We want the biaxial strain in the (100) plane at which ZrTiSe4 (P2/m) has a strain normal to the plane of -0.80 %, to within 0.10 %. To find it we run PBE+D3(BJ) in VASP at several settings. Only -3, -1.5, +1.5 and +3 % are available as settings for a run.

Starting point: -1.5 %, which gives 0.75 %. The value so far is too high. Since a crystal that is stretched in a plane usually gets thinner across it, the next setting to try is +3 %, which gives -1.45 %. A straight line through the last two runs reaches the target at about +1.7 %. The nearest setting we can use is +1.5 %, and it gives -0.74 %. That is within the tolerance, so the search ends here.

Below is the full list of runs, in the same order as they were made.

| strain (%) | normal strain (%) |
|---|---|
| -1.5 | 0.75 |
| 3 | -1.45 |
| 1.5 | -0.74 |